The aim is to find the pressure that brings the density of NbVS4 (Cmmm) to 4.198 g/cm³, within 0.010 g/cm³. Each run is a PBEsol calculation in VASP 6.6.1. For reference, the available settings are 0, 2, 4 and 8 GPa, and no others.

The search starts at 0 GPa, with a result of 4.131 g/cm³. It is known that pressure raises the density. With the current value too low, the next setting to try is 4 GPa, which yields 4.268 g/cm³. From the last two runs, a linear estimate gives roughly 2.0 GPa. The next run is at 2 GPa, the nearest available setting, with a result of 4.202 g/cm³. That is close enough to the target of 4.198 g/cm³, and the search stops here.